Finding the pressure that gives CaIrS2O (Cmcm) a target mean nearest-neighbour distance

At what pressure does CaIrS2O (Cmcm) reach a mean nearest-neighbour distance of 2.229 Å, within 0.002 Å? I worked it out with MACE-MPA-0+D3(BJ) calculations in MACE. Keep in mind that I can only compute at 0, 2.5, 5, 7.5 and 10 GPa.

My first run was at 0 GPa, which gives 2.248 Å. So far the value is too high. We know that pressure usually brings the atoms closer together, so the next setting I tried was 2.5 GPa. It gave 2.237 Å. The straight line through the last two results hits the target around 4.3 GPa. The closest setting is 5 GPa, and that gives 2.228 Å. That falls inside the tolerance, and the search took three runs in total.